Which of the crystals of space group Fm-3m has the required volume per atom

Among 9 crystals of space group Fm-3m, we want the one whose volume per atom lies within 0.300 Å³ of 14.091 Å³. We calculate the volume per atom for one candidate at a time with SevenNet-0+D3(BJ), using SevenNet. The table below gives the known mean atomic mass of each candidate.

```
candidate   mean atomic mass (u)
Mg2OsH6                    27.21
Cs2PdF6                    54.03
K2PdF6                     33.18
NaTi2BiO6                  42.37
Cs2AlInCl6                 62.03
Ba2YNbO6                   55.25
Na2PdF6                    29.60
Sr2ZrPbO6                  56.97
Rb2PdF6                    43.48
```

Earlier results for crystals of space group Fm-3m show that those with a higher mean atomic mass mostly have a larger volume per atom. We use this to guide the choice of the next candidate. The first candidate is Mg2OsH6, and its volume per atom comes out at 8.009 Å³. The result falls short, so we pick Rb2PdF6, with a higher mean atomic mass of 43.48 u. Its result is 17.607 Å³. Too high. We move to a crystal with a lower mean atomic mass, namely K2PdF6 (33.18 u), which gives 15.903 Å³. That is above the target, so the next candidate should have a lower mean atomic mass: Na2PdF6, whose mean atomic mass is 29.60 u. It gives 13.700 Å³. Result of the search: no match. The values computed so far, read against the search rule, place the required mean atomic mass between 29.60 u and 33.18 u. None of the candidates we have not yet tried lies in that range. The value for Na2PdF6, 13.700 Å³, was the closest.